Finding the share of In replaced by Al that gives In4Sb3As (P-43m) a chosen lattice parameter a

Our question concerns In4Sb3As (P-43m): which share of In replaced by Al yields a lattice parameter a of 6.181 Å within 0.020 Å? We proceed by running MACE-MPA-0 calculations in MACE. Since calculations could be done at 0, 25, 50, 75 and 100 % only, the question must be answered among these values.

The search opens with a run at 50 %, which gives 6.290 Å. The value is above the target. With only one point we cannot tell the direction, so we try 75 % as well, which gives 6.184 Å. We have thus reached 6.181 Å within the tolerance, and the search finishes here.